Using VASP 6.6.1 with PBEsol, runs at several settings were made to find the biaxial strain in the (0001) plane at which the density of ZnCdSe2 (P3m1) is 5.61 g/cm³, within 0.01 g/cm³. Only the settings -3.6, -2.4, -1.2 and 0 % were available for the runs.

I started with a run at -2.4 %, which gives 5.70 g/cm³.

It is known that stretching a crystal usually lowers its density. As the current value was too high, this pointed towards -1.2 %, and that run returned 5.61 g/cm³.

This meets the target of 5.61 g/cm³ within the tolerance, which brought the search to an end.